**Selecting from point defects in crystals that contain rhodium by change in volume per atom**

The aim is to find, among 10 point defects in crystals that contain rhodium, one with a change in volume per atom of 0.997 % (tolerance 0.070 %). Each candidate is calculated in turn with r2SCAN+rVV10 in the unnamed plane-wave code.

The distance to the site's neighbours of each candidate is known from earlier calculations and listed below.

| candidate | crystal structure | defect | mean distance to neighbours (Å) |
|---|---|---|---|
| Al4Ni3Rh | P4/mmm | Mn-doped, cell of 32 atoms | 2.456 |
| Al4RhRu3 | Im-3m | Ni-doped, cell of 32 atoms | 2.563 |
| MnAl2FeRh4 | P4/mmm | Mg-doped, cell of 32 atoms | 2.617 |
| CrRh3 | Cu3Au type | Fe-doped, cell of 32 atoms | 2.672 |
| RhSb3 | Im-3 | 8.33% Pb | 2.840 |
| CoRh | R-3m | Au-doped, cell of 32 atoms | 2.657 |
| CuRh2Si | Heusler | Mn-doped, cell of 32 atoms | 2.536 |
| Cr3Rh | Pm-3n | Ni-doped, cell of 32 atoms | 2.483 |
| TaAl5Rh4 | P4/mmm | Ge-doped, cell of 40 atoms | 2.554 |
| ThRh2Si2 | I4/mmm | Bi-doped, cell of 25 atoms | 2.686 |

Earlier results show that, for point defects in crystals that contain rhodium, the change in volume per atom is mostly larger when the distance to the site's neighbours is larger. This guides which candidate comes next.

We start with Mn-doped CuRh2Si, which gives 0.651 %. Too low. Next is Ni-doped Al4RhRu3, with the larger distance to the site's neighbours of 2.563 Å, giving −0.605 %. Contrary to the rule of thumb, Ni-doped Al4RhRu3 moved the result away from the target. The distance to the site's neighbours alone does not decide, and the search continues. Since the value is too low, we pick Fe-doped CrRh3 with its larger distance to the site's neighbours (2.672 Å) and obtain −0.324 %. Since the value is too low, we pick RhSb3 with 8.33% Pb with its larger distance to the site's neighbours (2.840 Å) and obtain 1.045 %. That matches 0.997 % within tolerance, and this crystal is the one looked for, found after four runs.